### Search over biaxial strain in the (110) plane for the minimum direct gap of KLaSn2O6 (P4/mmm)

At which biaxial strain in the (110) plane does KLaSn2O6 (P4/mmm) have a minimum direct gap of 2.262 eV? Tolerance 0.020 eV. Runs use PBEsol+D3(BJ) in VASP 6.6.1. Crystal structures: relaxed with LDA first. The values here were calculated on those. Settings are limited to 0, +0.5, +1 and +1.5 %. Other values cannot be run.

Run 1, at +1.5 %, gives 2.057 eV.

The first run used the setting at one end of the range. Its value was too low. Only settings on one side are left, so +0.5 % is next. It gives 2.262 eV.

Close enough to 2.262 eV. Search done after two runs.